The target is a volume per atom of 22.07 Å³, within 0.50 Å³. The candidates are 10 crystals that contain vanadium. One candidate at a time is calculated with rVV10 in the unnamed code. Already known for all candidates is the mean atomic mass. It appears in the table.

```
candidate          mean atomic mass (u)
VMo3Te5S3 (Pm)                    89.41
VMoSe3S (P3m1)                    69.31
V3Se2S4 (P-3m1)                   48.78
ZrVMo2Se8 (P-3m1)                 80.49
VS2 (P6_3/mmc)                    38.35
VMo3S8 (Pm)                       49.61
VMoTe3S (P3m1)                    93.63
VCrS4 (P-6m2)                     38.53
VGe2SbTe5 (P3m1)                 106.22
VSnTe4 (P2/m)                    113.34
```

Among crystals that contain vanadium, a higher mean atomic mass mostly goes with a larger volume per atom. This rule comes from earlier results. It is used to pick the next candidate. Candidate one is VSnTe4. The calculated value is 30.15 Å³. The value is too high. The search moves to a lower mean atomic mass. For VMo3S8, with 49.61 u, the result is 18.44 Å³. The linear estimate from the last two results is a mean atomic mass of roughly 69.37 u. VMoSe3S, with 69.31 u, is the closest of those left, and its result is 20.42 Å³. If the last two results are joined by a straight line, the target corresponds to a mean atomic mass of roughly 85.73 u. Among those not yet calculated, VMo3Te5S3 (89.41 u) is nearest, and the result is 23.32 Å³. The last two results, joined by a straight line, suggest a mean atomic mass of about 80.75 u. Among those left, ZrVMo2Se8 (80.49 u) is closest, and it gives 22.14 Å³. With this result the search is complete after five runs. This crystal is the answer.